This section describes a search among 12 crystals that contain arsenic for an effective electron mass of 0.080 mₑ, with a tolerance of 0.010 mₑ. Calculations are performed with r2SCAN+D3(BJ) in VASP, one candidate at a time. Prior to these calculations, all structures were relaxed with r2SCAN. The band gap of each candidate, known from earlier calculations, is listed below.

| candidate | band gap (eV) |
|---|---|
| Al5GaSb2As4 (Cm) | 1.4 |
| Cd2Sn2AsP3 (C2) | 0.6 |
| Al4Ga2Sb5As (Cm) | 0.8 |
| CdAg2HgAs2S6 (P1) | 1.6 |
| In3As2P (Pmm2) | 0.4 |
| AlIn2As3 (Pm) | 0.8 |
| Al2Ga3InAs6 (Pm) | 1.0 |
| AlGaInSbAs2 (C2) | 0.5 |
| In6AsP5 (C222) | 0.9 |
| Al2Ga2InAs5 (Cm) | 1.3 |
| Ga3In2As4P (R3m) | 0.4 |
| AlGaIn4As6 (Cm) | 0.5 |

Earlier results for crystals that contain arsenic show that those with a larger band gap mostly have a larger effective electron mass. This is used to guide the choice of candidates.

The first candidate is Ga3In2As4P, for which an effective electron mass of 0.037 mₑ is obtained. This result is below the target, so a crystal with a larger band gap is taken next: AlGaIn4As6, whose band gap is 0.5 eV. It gives 0.035 mₑ. Contrary to expectation, AlGaIn4As6 gives a value further from the target. This indicates that the band gap is not all that counts, and further candidates are considered. A larger band gap is sought in the next candidate because the last result lies below the target. This leads to Cd2Sn2AsP3, with 0.6 eV, which gives 0.052 mₑ. The last result falls short of the target. A candidate with a larger band gap is therefore calculated: AlIn2As3 (0.8 eV), which yields 0.057 mₑ. This result is below the target, so a crystal with a larger band gap is taken next: In6AsP5, whose band gap is 0.9 eV. It gives 0.062 mₑ. From the last two results, a linear estimate points to a band gap of roughly 1.3 eV. Among those left, Al2Ga2InAs5 is closest with 1.3 eV. It returns 0.081 mₑ. This is within the tolerance around the target of 0.080 mₑ, so this crystal is the one sought. The search is ended after six runs.